# Finding a chosen effective electron mass in one of the crystals of four elements

Which of 11 crystals of four elements has an effective electron mass of 0.63 mₑ, within 0.02 mₑ? The effective electron mass is calculated for one candidate at a time, with PBEsol in the unnamed plane-wave code. Earlier calculations give the minimum direct gap for every candidate. These values are listed here.

| candidate | structure | minimum direct gap (eV) |
|---|---|---|
| Sc4AlInN6 | C2/m | 1.607 |
| HfGeSn2O8 | Pm | 2.149 |
| La2Ag2Si3O10 | I4/mmm | 1.422 |
| Al6Sb3AsP2 | Pmm2 | 0.791 |
| LiAl2AgSe4 | I-4 | 2.022 |
| Cs2Cd2Br3Cl3 | Pmm2 | 1.026 |
| HfSi4PbN8 | Pm | 1.050 |
| BaCaZr2O6 | Amm2 | 3.675 |
| MgZn3C4N8 | R-3m | 2.528 |
| BaZrAl2O6 | P4/mmm | 2.129 |
| AlGa4InAs6 | R3 | 0.311 |

The search relies on earlier results for crystals of four elements. In these, the effective electron mass is mostly larger where the minimum direct gap is larger. The search starts with BaZrAl2O6, which gives 0.59 mₑ. Too low. So the next pick has a larger minimum direct gap. MgZn3C4N8, with 2.528 eV, gives 0.64 mₑ. This crystal fits. The search is complete after two runs.